# Screening crystals that contain gallium for a target formation energy

This page tracks a search through 10 crystals that contain gallium for a formation energy of -2.516 eV/atom within 0.060 eV/atom, with each candidate calculated separately in SIESTA 5.4.2 at the PBEsol level.

From previous calculations we already know the mean nearest-neighbour distance of each candidate. These values are listed here.

```
candidate     structure  mean nearest-neighbour distance (Å)
Y2GaInN4          P-42m                               2.0977
Ta6GaPb            Pm-3                               2.6584
GaIn2AsP2          Imm2                               2.4517
AlGa3Sb4           P3m1                               2.6642
GaPt2Re         Heusler                               2.6951
Al2Ga2SbAs2P         P2                               2.4601
GaCd2AgS4        Pmn2_1                               2.3856
YScAlGaN4            Cm                               2.1161
AlGa2N3          P6_3mc                               1.9255
MnGa2FeF10         C2/m                               1.8997
```

Among crystals that contain gallium, a larger mean nearest-neighbour distance has mostly gone together with a higher formation energy in earlier results. We use this to choose the next candidate. Starting with Y2GaInN4, the formation energy is -1.004 eV/atom. That is too high, so a crystal with a smaller mean nearest-neighbour distance is next: MnGa2FeF10, whose mean nearest-neighbour distance is 1.8997 Å. It gives -2.511 eV/atom. Since the result agrees with the target value, -2.516 eV/atom, within the tolerance, this is the crystal we wanted.